To find the pressure at which Al2PN (P3m1) has a volume per atom of 14.17 Å³ (within 0.10 Å³), I ran a series of PBE+D3 calculations with VASP 6.6.1. Keep in mind that the available settings are limited to 0, 5, 10 and 15 GPa.

Starting at 0 GPa, the calculation yields 14.98 Å³. Because pressure lowers the volume per atom, a result that is too high points toward 5 GPa. Running that setting gives 14.40 Å³. The last step went the right way but not far enough, so the next run is further on at 10 GPa, giving 13.91 Å³. No available setting hits the target. The neighbouring settings 5 GPa and 10 GPa bracket 14.17 Å³, yet both miss it by more than the tolerance, with 5 GPa coming closest at 14.40 Å³. Interpolating linearly between them puts the target at roughly 7.3 GPa.